Which of 14 crystals that contain tellurium has a density of 5.252 g/cm³, within 0.100 g/cm³? The density is calculated with r2SCAN+D3(BJ)-ATM in the unnamed code, one candidate at a time. Known values of mean atomic mass for the candidates are listed below.

| candidate | mean atomic mass (u) |
|---|---|
| GeSbTe3 (R-3) | 115.4 |
| InAgTeO (P3m1) | 91.6 |
| Mg3Zn5Te8 (Cm) | 88.8 |
| Ga5In3Te2Se2S4 (P3m1) | 77.2 |
| TeH6C8 (P2_1) | 15.3 |
| Hg4TeSe3 (P3m1) | 145.9 |
| LiPTeO6 (Imma) | 29.1 |
| GaInTe3 (Cmc2_1) | 113.5 |
| In2TeS (P3m1) | 97.3 |
| LaTe (rock salt) | 133.3 |
| Sc6TeO12 (R-3) | 31.0 |
| InGeTe3 (P-31m) | 114.0 |
| La4Te3N2 (Pnnm) | 107.4 |
| Bi3Te2Se (P-3m1) | 160.2 |

The choice is guided by earlier results for crystals that contain tellurium. In these, a higher mean atomic mass mostly accompanies a higher density. For the first candidate, Bi3Te2Se, the calculated density is 7.973 g/cm³. The result exceeds the target. The next candidate should have a lower mean atomic mass, and Ga5In3Te2Se2S4, at 77.2 u, is chosen. It yields 4.865 g/cm³. The last two results, taken on a straight line, point to a mean atomic mass near 87.5 u. The next candidate is therefore Mg3Zn5Te8, at 88.8 u, which gives 4.900 g/cm³. To raise the value, a candidate with a higher mean atomic mass is taken: In2TeS, at 97.3 u. The result is 5.185 g/cm³. The search is complete. This crystal is the one that was looked for.